Determination of the biaxial strain in its plane at which SiGeSn2Se8 (single layer) attains a specified band gap

Calculations with r2SCAN+rVV10 in VASP 6.6.1 are carried out at several values of the biaxial strain in its plane until the band gap of SiGeSn2Se8 (single layer) lies within 0.01 eV of 0.38 eV. The calculations start from structures relaxed beforehand with PBE. The settings open to calculation are restricted to 0, +1.2, +2.4 and +4.8 %.

A first run at 0 % gives 0.33 eV.

The search began at the end of the range. That first value was too low. So the remaining settings all lie on one side. Next comes +1.2 %, which gives 0.36 eV.

From the last two runs, a linear estimate puts the target at about +2.0 %. At +2.4 %, the nearest setting to this, the result is 0.38 eV.

This falls within the tolerance of the target, so the search ends.

The following table gives every run, in the sequence in which it was performed.

```
strain (%)  band gap (eV)
0                    0.33
1.2                  0.36
2.4                  0.38
```